The goal is a density of 7.25 g/cm³ for In2O3 (Pbca), within 0.02 g/cm³. We change the biaxial strain in the (001) plane and calculate the density with PBE, using VASP 6.6.1. Only the settings -3, -1.5, 0, +1.5 and +3 % can be used for the runs.

Run 1 is at 0 %. We get 7.06 g/cm³.

With -3 % we get 7.25 g/cm³. We chose this setting because the last value was too low and stretching a crystal usually lowers its density. This is close enough to 7.25 g/cm³. We stop after two runs.